## Adjusting the thickness of a film with (100) faces to reach a target electron affinity in PbO2 (rutile)

Our goal is an electron affinity of 7.161 eV for PbO2 (rutile), within 0.040 eV, and the setting we can change is the thickness of a film with (100) faces. We find it by running HSE06 calculations in VASP 6.6.1. The atomic positions and cell shapes come from an earlier relaxation with r2SCAN. Before we look for an answer, keep in mind that calculations can only be run at a fixed set of settings, namely 5, 7.5, 10 and 12.5 Å.

We begin at 5 Å. This first run gives 6.862 eV. With 7.5 Å, the next run gives 7.134 eV. We chose this setting because the first run, made at one end of the range, gave a value that was too low, which leaves only the settings on one side. Because this is within the tolerance, the search is finished after two runs.